# Search over biaxial strain in the (010) plane for a target mean nearest-neighbour distance of ZrSnSe2S2 (Cm)

Search over biaxial strain in the (010) plane for ZrSnSe2S2 (Cm). Target mean nearest-neighbour distance: 2.6127 Å within 0.0010 Å. Each run is a PET-MAD-S 1.6 calculation in UPET 0.3.1. The available settings are -3, -1.5, 0, +1.5 and +3 %. No others can be run.

First setting -1.5 %. The value comes out as 2.6080 Å. The result is too low. From physics, stretching a crystal usually moves its atoms apart. That points to 0 % as the next setting. 0 % gives 2.6133 Å. The value is within the tolerance. The target was 2.6127 Å. Runs made: two runs.